## A crystal with a prescribed net spin moment per atom from among films with (100) faces

Among 11 films with (100) faces, I looked for one with a net spin moment per atom of 1.36 μB within 0.06 μB, calculating the net spin moment per atom with PBEsol in SIESTA for one candidate at a time.

The following table gives the previously calculated density of states near the Fermi level for each candidate.

| candidate | crystal structure | film | DOS within 0.2 eV of the Fermi level (states/eV per atom) |
|---|---|---|---|
| Fe2Ni3(100) | C2/m | 7.2 Å | 1.03 |
| CoNi4(100) | C2/m | 10.6 Å | 1.39 |
| SrMnCuAs2(100) | I-4m2 | 8.1 Å | 0.30 |
| CaCo2P2(100) | I4/mmm | 7.6 Å | 0.53 |
| TiVO4(100) | I-4m2 | 3.7 Å | 0.55 |
| Mn2NiSi(100) | I-4m2 | 5.4 Å | 1.00 |
| LaFeGe3(100) | I4mm | 8.6 Å | 0.66 |
| VGeO4(100) | Cmmm | 9.5 Å | 0.30 |
| LiZn2Ru(100) | – | 7 Å, Li at the surface | 0.61 |
| YMnSi(100) | P4/nmm | 9.7 Å | 0.84 |
| FeCoPt(100) | Imm2 | 5.3 Å | 1.07 |

The choice of candidates was guided by earlier results for films with (100) faces, in which a higher density of states near the Fermi level was mostly accompanied by a larger net spin moment per atom.

I started the search with TiVO4(100), whose net spin moment per atom came out as 0.11 μB.

The value falls short of the target. I therefore chose a candidate with a higher density of states near the Fermi level, namely FeCoPt(100) (1.07 states/eV per atom), and obtained 1.73 μB.

Drawing a straight line through the two most recent points, I expect the target at a density of states near the Fermi level of roughly 0.95 states/eV per atom. I therefore calculated Mn2NiSi(100), whose density of states near the Fermi level of 1.00 states/eV per atom is the closest left, and obtained 1.45 μB.

The result lies above the target, which calls for a lower density of states near the Fermi level. I took YMnSi(100), at 0.84 states/eV per atom, and its calculation gave 0.65 μB.

The search did not yield a crystal with the target value of 1.36 μB. From the trend in my results and the rule I followed, the density of states near the Fermi level of such a crystal should lie between 0.84 states/eV per atom and 1.00 states/eV per atom, but no candidate that I have not yet computed falls there. The closest was Mn2NiSi(100), with 1.45 μB.